This search looks for the pressure that brings the density of ZrReTe2S2 (P-6m2) to 7.545 g/cm³ (tolerance 0.020 g/cm³). Calculations use rev-vdW-DF2 in VASP. The available settings are limited to 0, 0.5, 1, 1.5 and 2 GPa, and the answer must be sought among these.

First run at 0 GPa: 7.288 g/cm³. The value so far is too low. Since pressure raises the density, the next run uses 1 GPa, which gives 7.469 g/cm³.

Drawing a straight line through the last two points puts the target near 1.42 GPa. So next is 1.5 GPa: 7.550 g/cm³. This falls within the tolerance of the target, and the search ends after three runs.

The table below collects the runs above, oldest first.

| pressure (GPa) | density (g/cm³) |
|---|---|
| 0 | 7.288 |
| 1 | 7.469 |
| 1.5 | 7.550 |